The question addressed was at what share of Ba replaced by Sr the maximum atomic spin moment of BaFeO3 (cubic perovskite) would be 3.658 μB, with a tolerance of 0.007 μB. It was answered by a series of HSE06 calculations in the unnamed code. Runs were possible only at the following settings: 0, 33.3, 66.7 and 100 %.

The first run, at 100 %, gave 3.639 μB. Because the opening run sat at an extreme of the range and its result fell short of the target, the search continued from the one side left open. Setting 33.3 % was tried next and yielded 3.719 μB. The target lay between the results at 33.3 % and 100 %, so the next run was made at 66.7 %, between the two. It gave 3.673 μB. No available setting met the tolerance. The target, 3.658 μB, fell between the results at 66.7 % and 100 %, and of these 66.7 % came nearest, giving 3.673 μB. Linear interpolation between them suggested a setting of about 81 %.

The table below lists each of these runs in the order in which it was performed.

| share replaced (%) | max. spin moment of an atom (μB) |
|---|---|
| 100 | 3.639 |
| 33.3 | 3.719 |
| 66.7 | 3.673 |